# Strain along [001] under uniaxial stress as a control parameter for the transverse strain of Si2Ge3Sn (Imm2)

For Si2Ge3Sn (Imm2), the strain along [001] under uniaxial stress is sought at which the transverse strain comes to −0.21 %, with a tolerance of 0.04 %. Each run is a SevenNet-0 calculation in SevenNet. Calculations are available only at -1, -0.5, +0.5 and +1 %.

Beginning at −1 %, the calculation returns 0.36 %. So far the value is too high. It is known that a crystal that is stretched in one direction usually shrinks across it. The next run accordingly used +0.5 % and obtained −0.21 %. This lies within the tolerance, and the search ends after two runs.